The task is to find, among 12 crystals that contain nitrogen, one with a minimum direct gap of 6.862 eV, give or take 0.100 eV. Each candidate is calculated in turn with PBE0@PBE in GPAW. The atomic positions and cells come from an earlier relaxation with PBEsol.

For every candidate, the mean atomic mass is already known:

```json
[
  {"candidate": "Ca3PN", "structure": "Pm-3m", "mean atomic mass (u)": 33.04},
  {"candidate": "Si3N4", "structure": "P31c", "mean atomic mass (u)": 20.04},
  {"candidate": "Hf2SiN4", "structure": "R3m", "mean atomic mass (u)": 63.01},
  {"candidate": "Si3Ge2SnN8", "structure": "Pm", "mean atomic mass (u)": 32.88},
  {"candidate": "SnC5N8", "structure": "I-4", "mean atomic mass (u)": 20.77},
  {"candidate": "SiGe5N8", "structure": "R-3m", "mean atomic mass (u)": 35.95},
  {"candidate": "Hf5GeN8", "structure": "R-3m", "mean atomic mass (u)": 76.94},
  {"candidate": "Al2In5N7", "structure": "C2", "mean atomic mass (u)": 51.87},
  {"candidate": "Al2InN3", "structure": "Cm", "mean atomic mass (u)": 35.13},
  {"candidate": "HfGe5N8", "structure": "I-4", "mean atomic mass (u)": 46.69},
  {"candidate": "AlGaIn2N4", "structure": "Pm", "mean atomic mass (u)": 47.80},
  {"candidate": "Al3In2BN6", "structure": "Cm", "mean atomic mass (u)": 33.79}
]
```

For crystals that contain nitrogen, the mean atomic mass and the minimum direct gap tend to move in opposite directions. Earlier results show that a higher mean atomic mass mostly means a smaller minimum direct gap. The search follows that hint.

The search opens with Al2InN3. Its minimum direct gap is 3.468 eV. That is too low, so the next candidate should have a lower mean atomic mass. The choice is Si3N4, whose mean atomic mass is 20.04 u. It gives 6.898 eV. This crystal is the one the search was looking for.